Finding the strain along [001] under uniaxial stress for a target mean nearest-neighbour distance in Ba3SrO4 (Pm-3m)

The goal is a mean nearest-neighbour distance of 2.711 Å for Ba3SrO4 (Pm-3m), within 0.001 Å. The setting varied is the strain along [001] under uniaxial stress. Calculations use optB88-vdW in SIESTA. Only the settings 0, +1.5, +3 and +4.5 % are available for runs.

Run one uses 0 %. It yields 2.737 Å. The first run used the setting at one end of the range, and its value is too high. Only settings on one side of it remain. The next run uses +1.5 %. It gives 2.728 Å. A linear estimate from the last two runs puts the target near +4.3 %. The closest setting that can be used is +4.5 %. It gives 2.711 Å. The result is close enough to the target. The search finishes after three runs.